Here is how I searched the 12 crystals that contain niobium for one with a volume per atom of 15.90 Å³, to within 0.30 Å³. Each volume per atom was calculated separately with r2SCAN in VASP. The mean atomic mass was known beforehand for all candidates, and I have listed it in the table below.

| candidate | mean atomic mass (u) |
|---|---|
| HfNb4N5 (C2/m) | 62.01 |
| Nb3Te4 (P6_3/m) | 112.73 |
| TaNbW2S5O3 (Cm) | 70.82 |
| NaNbO2 (P6_3/mmc) | 36.97 |
| Nb2Mo2Si5Ge3 (Amm2) | 61.34 |
| HfNbC2 (R-3m) | 73.85 |
| Nb2WMoAs4 (Pmm2) | 95.66 |
| Ta3NbRu4 (I4/mmm) | 130.00 |
| NbMoS4 (Pmn2_1) | 52.85 |
| TaNb2SbO10 (Pm) | 46.32 |
| TiTa2NbSi4 (Pmm2) | 76.88 |
| TaNbP2 (P-6) | 83.95 |

Since earlier results for crystals that contain niobium show that a higher mean atomic mass mostly comes with a larger volume per atom, I let this guide the choice. For Nb3Te4, the first one I calculated, the result was 26.42 Å³. That is too high, so next I took a crystal with a lower mean atomic mass: TaNb2SbO10, whose mean atomic mass is 46.32 u. It gave 13.83 Å³. A linear estimate from the last two results gives a mean atomic mass of roughly 57.24 u, so I took Nb2Mo2Si5Ge3, the nearest of those left at 61.34 u, and got 14.61 Å³. The last two results, joined by a straight line, point to a mean atomic mass of about 86.18 u. Among the remaining crystals TaNbP2 is closest, with 83.95 u, and it gave 18.05 Å³. A straight line through the last two results puts the target at a mean atomic mass of about 69.82 u. Of the crystals left, TaNbW2S5O3 comes nearest, at 70.82 u, and it gave 16.18 Å³. That makes this crystal the one being looked for, and the search stops here.